# Picking one of the crystals of two elements by its minimum direct gap

Out of 12 crystals of two elements, we wanted the one whose minimum direct gap is 4.6 eV, give or take 0.1 eV. Each candidate was calculated in turn with optB88-vdW, using SIESTA 5.4.2. The table below lists the formation energy for each candidate, as known from earlier calculations.

```
candidate    structure  formation energy (eV/atom)
TiO2          P4_2/nmc                      −3.339
CdS           wurtzite                      −0.805
ZnSe       zinc blende                      −0.677
PbO               Pbcm                      −1.264
GeTe          wurtzite                       0.026
PbO           wurtzite                      −1.137
Cu2O             Pn-3m                      −0.491
SrC2            I4/mmm                      −0.196
AlAs       zinc blende                      −0.622
AlN        zinc blende                      −1.818
PbS          rock salt                      −0.800
HfO2          I4_1/amd                      −3.911
```

A helpful pattern from earlier work on crystals of two elements is that those with a higher formation energy mostly have a smaller minimum direct gap. We can use that to decide which candidate to try.

Starting with SrC2, the calculated minimum direct gap is 2.4 eV. This is less than the target, which points toward a lower formation energy. AlN, with −1.818 eV/atom, gives 4.3 eV. Too low, so the next choice is a crystal whose formation energy is lower. That is TiO2, at −3.339 eV/atom, and it comes out at 2.5 eV. This time the rule of thumb failed: TiO2 ended up further from the target. Clearly there is more to it than the formation energy, but the search continues. Since the value falls short, the next candidate is HfO2, whose formation energy of −3.911 eV/atom is lower. The result is 4.6 eV. This is close enough to the target of 4.6 eV, so the search ends here, after four runs.